## Finding the biaxial strain in the (0001) plane that gives ZnHgSn2O6 (R3) the wanted mean nearest-neighbour distance

We want to find the biaxial strain in the (0001) plane that brings the mean nearest-neighbour distance of ZnHgSn2O6 (R3) to 2.0787 Å, within 0.0020 Å. The mean nearest-neighbour distance is calculated with PET-OMAD-S, using UPET 0.3.1. Calculations can be run only at the following settings: -1.2, 0, +1.2 and +2.4 %.

Starting at 0 %, the calculation gives 2.0695 Å.

The value so far is too low. Since stretching a crystal usually moves its atoms apart, the next run moves to +1.2 %, which gives 2.0800 Å.

This meets the tolerance, and no further runs are needed.